Among 14 crystals that contain iodine, which one has a band gap of 4.4 eV, to within 0.1 eV? Candidates are calculated one after the other with LDA in FLEUR MaX-R8.1. The crystal structures used in these calculations had previously been relaxed with r2SCAN+D3(BJ). Each candidate is listed below together with its mean atomic mass, which is already known.

| candidate | mean atomic mass (u) |
|---|---|
| SbSI (Pnma) | 94 |
| TeI2 (rutile) | 127 |
| Bi2S2ICl (Pmn2_1) | 107 |
| Mg3ICl5 (P31m) | 42 |
| SbI3 (R-3) | 126 |
| CdI2 (P6_3mc) | 122 |
| PbI2 (P6_3mc) | 154 |
| HgI (rock salt) | 164 |
| HgI (I4/mmm) | 164 |
| SnPbI6 (R3) | 136 |
| MgZnI4 (P2/m) | 100 |
| SeI2 (rutile) | 111 |
| BiI (C2/m) | 168 |
| BiI (CsCl type) | 168 |

The selection of candidates is guided by earlier results for crystals that contain iodine, in which a higher mean atomic mass mostly goes with a smaller band gap.

The first calculation is carried out for SeI2 and yields a band gap of 0.8 eV. This is too low, so a crystal with a lower mean atomic mass is chosen next: SbSI, with a mean atomic mass of 94 u. It gives 1.5 eV. As the result is too low, a candidate with a lower mean atomic mass is taken next. For Mg3ICl5 (42 u), the calculation gives 4.4 eV. This crystal meets the criterion, and no further candidates need to be examined.